### Screening crystals that contain oxygen for a given longitudinal speed of sound

The search covers 11 crystals that contain oxygen, with the goal of a longitudinal speed of sound of 6.734 km/s to within 0.060 km/s. Candidates are calculated one by one with MACE-MPA-0+D3(BJ) as implemented in MACE. The table lists each candidate together with its mean atomic mass, which is already known.

| candidate | structure | mean atomic mass (u) |
|---|---|---|
| TiSiO4 | I4_1md | 23 |
| LaIn2SbO6 | P-3m1 | 59 |
| Y2TaNbO8 | C2 | 48 |
| Sr2Ta2O7 | Fd-3m | 59 |
| ScIn3O6 | R3 | 49 |
| Ba2SrTi3O9 | Cm | 43 |
| HfO2 | Pca2_1 | 70 |
| Ge2SnS4O2 | P1 | 47 |
| Ca3SiO | Pm-3m | 33 |
| MgZn6O7 | C2/m | 38 |
| ScZnAlO4 | R3m | 29 |

For crystals that contain oxygen, earlier results show a general trend: where the mean atomic mass is higher, the longitudinal speed of sound is mostly lower. This trend guides the choice. The first candidate is ScIn3O6, whose longitudinal speed of sound comes out as 6.291 km/s. The result lies below the target, so the search turns to Ba2SrTi3O9, whose mean atomic mass of 43 u is lower. Its calculated value is 6.212 km/s. The result for Ba2SrTi3O9 moved away from the target, against the rule of thumb, so the mean atomic mass is not the only factor that matters. The search continues. Since the result is below the target, a crystal with a lower mean atomic mass is chosen next. This is MgZn6O7, whose mean atomic mass is 38 u, and its result is 6.750 km/s. This is close enough to the target of 6.734 km/s, and the search among the crystals ends here.